I looked for a work function of 3.2 eV, within 0.1 eV, among 11 films with (001) faces that contain nitrogen. Each candidate was calculated in turn, using PBEsol in the unnamed code.

These are the mean nearest-neighbour distances from earlier calculations, one per candidate.

```
candidate      crystal structure                     film  mean nearest-neighbour distance (Å)
Ti2N(001)                 rutile                    6.0 Å                               1.9653
Th3La2N5(001)                  –  13 Å, La at the surface                               2.4424
TiN(001)               rock salt                   10.5 Å                               2.0590
Hf3CN2(001)                 Immm                   19.3 Å                               2.2271
BeInN(001)                  Cmce                   10.1 Å                               1.8371
ZrN(001)               rock salt                   15.9 Å                               2.2429
YSc2N3(001)                 Immm                   19.5 Å                               2.2060
LaNiBN(001)               P4/nmm                   14.7 Å                               1.8947
Ti2CN(001)                  Pmmn                    6.0 Å                               2.0087
Ta4N5(001)                  I4/m                    6.4 Å                               2.0502
ThN(001)               rock salt                   12.8 Å                               2.4905
```

For films with (001) faces that contain nitrogen, earlier results show a clear trend. A larger mean nearest-neighbour distance usually means a smaller work function. So I picked candidates with that in mind.

Th3La2N5(001) came first, with a result of 1.8 eV. The result was below the target. So I went to a smaller mean nearest-neighbour distance and chose Ta4N5(001) (2.0502 Å). That gave 2.9 eV. From the last two results, a linear estimate suggests a mean nearest-neighbour distance of about 1.9432 Å. So I ran Ti2N(001), whose mean nearest-neighbour distance of 1.9653 Å is closest. That gave 3.2 eV. That matches 3.2 eV within the tolerance. This is the one. It took three runs.